## Adjusting the biaxial strain in its plane to reach a target mean nearest-neighbour distance in ZrNCl (single layer)

Here we search for the biaxial strain in its plane that gives ZrNCl (single layer) a mean nearest-neighbour distance of 2.2971 Å, to within 0.0020 Å. The calculations are done with WC, using SIESTA 5.4.2. It helps to know from the start that runs are possible only at -2.4, -1.2, 0, +1.2 and +2.4 % and at no setting in between.

To start, we run the calculation at 0 %. It gives 2.2915 Å. Let us use what we know from physics. The current value is too low, and stretching a crystal usually moves its atoms apart. That points us toward +2.4 %, and the calculation gives 2.3056 Å.

A straight line through the last two runs reaches the target at about +1.0 %. The nearest setting available is +1.2 %, and it gives 2.2983 Å. This is within the tolerance, so we stop. In total the search needed three runs.